We run VASP 6.6.1 with PBE at several values of the biaxial strain in the (111) plane until the in-plane stress of Cs2NaBiI6 (Fm-3m) lies within 0.020 GPa of 0.213 GPa. We restrict the calculations to the settings -1.5, -0.75, +0.75 and +1.5 %, since the setup admits no others.

We start at +0.75 % and obtain 0.115 GPa. The current value is too low. Since more stretching needs more tensile stress, the search moves to +1.5 %, which gives 0.224 GPa. With this result inside the tolerance around the target of 0.213 GPa, the search concludes after two runs.